Finding a target volume per atom among crystals that contain molybdenum

Among 15 crystals that contain molybdenum, one with a volume per atom of 16.063 Å³, within 0.200 Å³, is sought. Calculations use PET-OMAD-S in UPET, for one candidate at a time.

The known mean atomic mass of the candidates is as follows.

| candidate | mean atomic mass (u) |
|---|---|
| WMoSi4 (P4/mmm) | 65.36 |
| HfMoN (P3m1) | 96.15 |
| TaMoSi2Ge2 (Amm2) | 79.72 |
| Rb2MoO4 (spinel) | 47.27 |
| TaWMo3 (Cm) | 130.53 |
| AgMo (Pmma) | 101.91 |
| MoB (I4_1/amd) | 53.38 |
| NbMo2CN2 (P-6m2) | 54.14 |
| TaWMoP3 (P-6) | 92.28 |
| W2MoSi6 (Immm) | 70.24 |
| HfMo3N4 (P-3m1) | 65.30 |
| NaCuMoN2 (P-4m2) | 42.10 |
| ReMo (R-3m) | 141.08 |
| TaW2Mo (F-43m) | 161.15 |
| ZrMoO4 (P2_1) | 41.86 |

Earlier work on crystals that contain molybdenum shows a trend. A higher mean atomic mass mostly comes with a larger volume per atom. The next candidate is chosen with this in mind. For ReMo, the first candidate, the volume per atom is 15.046 Å³. The value falls short of the target. A higher mean atomic mass is called for. TaW2Mo has 161.15 u and gives 15.990 Å³. This is the crystal that was sought.